Using MACE 0.3.16 with MACE-MPA-0, I determine at which thickness of a film with (110) faces the mean nearest-neighbour distance of GaN (zinc blende) is 1.88 Å, to within 0.01 Å. I can run the calculations only at the following settings: 4.8, 6.4, 8 and 9.6 Å.

My first calculation is at 8 Å, with a result of 1.91 Å. Too high so far. Since a single point does not tell me the direction, I run at 9.6 Å as well and obtain 1.92 Å. That was the wrong direction. Next I take 4.8 Å, on the other side, with a result of 1.88 Å. With this the target is met, and I close the search after three runs.